Calculations with HSE06 in VASP, one candidate at a time, are to find which of 12 films that contain caesium has an ionisation energy of 5.78 eV within 0.20 eV. Before these calculations, the structures were relaxed with PBEsol.

The following table gives, for each candidate, the band gap obtained in earlier calculations.

| candidate | crystal structure | film | band gap (eV) |
|---|---|---|---|
| Cs2KI3(001) | – | 10 Å, Cs at the surface | 4.53 |
| Cs2IF(100) | P4/mbm | 4.4 Å | 3.27 |
| CsRb3CuIrC4(11-20) | P3m1 | 10.9 Å | 0.99 |
| Cs2Ga2Br3Cl3(110) | Fmm2 | 15.0 Å | 1.66 |
| CsKZn2P2(11-20) | – | 8 Å, Cs at the surface | 1.96 |
| CsI(110) | CsCl type | 6.4 Å | 4.41 |
| CsPbBr3(010) | Pnma | 4.5 Å | 4.69 |
| Cs2PtI2Br4(110) | – | 8 Å, I at the surface | 1.75 |
| Cs2GeCl6(111) | Fm-3m | 17.7 Å | 3.63 |
| CsRbTiF6(11-20) | P3m1 | 12.1 Å | 6.63 |
| CsCl(110) | rock salt | 9.8 Å | 5.42 |
| CsHF2(100) | – | 9 Å, F at the surface | 8.11 |

In films that contain caesium, as earlier results show, the ionisation energy mostly rises with the band gap, being higher where the band gap is larger, and the choice follows this.

First, Cs2IF(100) is calculated, giving 4.21 eV. The result is too low, which points to a larger band gap. The next candidate is therefore CsPbBr3(010), with a band gap of 4.69 eV, and it gives 6.99 eV. A straight line through the two latest results suggests a band gap near 4.07 eV. The remaining crystal closest to it is CsI(110) (4.41 eV), with a result of 5.68 eV. The result for CsI(110), 5.68 eV, lies within the tolerance, and the search ends after three runs.